### Reaching a chosen in-plane stress in TiN (rock salt) by adjusting the biaxial strain in the (001) plane

At which biaxial strain in the (001) plane does TiN (rock salt) attain an in-plane stress of 5.1 GPa, within 0.6 GPa? GFN1-xTB calculations in tblite 0.8.0 address this. The accessible settings are limited to -1.5, -0.75, +0.75 and +1.5 %.

Starting from -1.5 %, the result is -6.3 GPa. The value so far is too low. Since more stretching needs more tensile stress, the next run uses +0.75 % and gives 2.8 GPa. A straight line through the last two runs reaches the target near +1.32 %. The nearest available setting, +1.5 %, gives 5.4 GPa. The result agrees with the target of 5.1 GPa within the tolerance, and the search is complete.